It was to be found which of 10 crystals that contain yttrium reaches a minimum direct gap of 1.916 eV, within 0.060 eV. For this, the candidates were calculated one at a time with PBEsol, using Quantum ESPRESSO.

For each candidate the formation energy was known beforehand from earlier calculations, as shown in the following table.

```
candidate,formation energy (eV/atom)
YSc2Ga2N5 (R-3m),-1.217
YSc2AlN4 (I4/mmm),-1.688
Y2ZrPbO6 (R32),-2.848
YAl2InN4 (Pmmm),-0.771
La3Y3TaNbS14 (P1),-1.759
Y3TaO7 (C222_1),-3.513
YScInN3 (Cmmm),-1.220
YSc2InN4 (P2/m),-1.446
LaYIn2O6 (P4/mmm),-2.154
YScGaN3 (Imm2),-1.279
```

Among crystals that contain yttrium, earlier results indicate that the minimum direct gap is mostly smaller where the formation energy is higher. This served as a guide in the search.

For YSc2InN4, the first candidate, the minimum direct gap came out as 0.709 eV. To bring the result up, Y2ZrPbO6 was taken next, as its formation energy of −2.848 eV/atom is lower. It gave 1.942 eV. This crystal is therefore the one that was looked for, and the search was ended there.